Using HSE06@PBE in GPAW 26.7.0, we search for the shear strain between [11-20] and [1-100] that gives MgCdSe2 (P3m1) a band gap of 2.077 eV, within 0.005 eV. All structures used here had first been relaxed with r2SCAN. The choice is limited to 0, +1.2, +2.4 and +3.6 %, because runs were possible only at these settings.

We start at 0 %, which gives 2.089 eV.

With the first run at the limit of the range and its value too high, only the settings on the far side were left to try. +1.2 % came next and gave 2.063 eV. Both 0 % and +1.2 % miss the target of 2.077 eV, one from above and one from below, and no setting lies between them. The closer one is 0 %, which gave 2.089 eV. Drawing a straight line between the two results gives about +0.6 % for the target.